The question is at which strain along [001] under uniaxial stress the uniaxial stress of Cu2ZnSnS4 (I-42m) reaches 0.84 GPa, within 0.09 GPa. We answer it with PBEsol calculations in GPAW. We can only run the calculation at a fixed set of settings, namely -1.6, -0.8, +0.8 and +1.6 %.

Starting at -0.8 %, the result is -0.42 GPa. The current value is too low. It is known that more stretching needs more tensile stress. Following that, the next setting is +0.8 %, with a result of 0.43 GPa. If we draw a straight line through the last two runs, it reaches the target at about +1.57 %. The nearest setting we can use is +1.6 %, and that gives 0.87 GPa. That meets the target of 0.84 GPa within the tolerance. The search took three runs in total.